We want to find the share of Ni replaced by Ir at which NiSi2 (fluorite) has a linear thermal expansion coefficient at 300 K of 9.0 ×10⁻⁶/K, to within 0.3 ×10⁻⁶/K, using PBEsol calculations in Quantum ESPRESSO. Calculations are available only at the following settings: 0, 25, 50 and 75 %.

Starting at 25 %, the result is 8.4 ×10⁻⁶/K. The value is too low, and the direction to move is not yet known, so a second run follows at 50 %. It yields 8.0 ×10⁻⁶/K. The result moved the wrong way, so the next run lies on the other side, at 0 %, and gives 9.8 ×10⁻⁶/K. No available setting reaches the target of 9.0 ×10⁻⁶/K within the tolerance. The neighbouring settings 0 % and 25 % give results on either side of the target, but both fall outside it. The closest is 25 %, with 8.4 ×10⁻⁶/K. A straight line between the two results would reach the target at about 14 %.